**Finding the right biaxial strain in the (001) plane for a chosen density in MoSnS4 (P2_1/m)**

We look for the biaxial strain in the (001) plane that gives MoSnS4 (P2_1/m) a density of 4.820 g/cm³, within 0.006 g/cm³. Each run is a PBE+D3(BJ) calculation in GPAW 26.7.0. Runs were possible at a fixed set of settings only. These were -1.5, -1, -0.5 and 0 %.

A first calculation at 0 % gives 4.780 g/cm³. The search tries -0.5 % next and gets 4.809 g/cm³. The reason for this choice is simple. The value was too low, and stretching a crystal usually lowers its density. Right direction, too small a step. At -1 %, further on, the result is 4.839 g/cm³. The best the search can offer is -0.5 %, with 4.809 g/cm³. It is not within the tolerance. The target of 4.820 g/cm³ lies between the results for the neighbouring settings -1 % and -0.5 %. On a straight line between those results, it would be reached at about -0.68 %.

All of these runs are collected in the table below. They appear in the order they were made.

```
strain (%)  density (g/cm³)
0                     4.780
-0.5                  4.809
-1                    4.839
```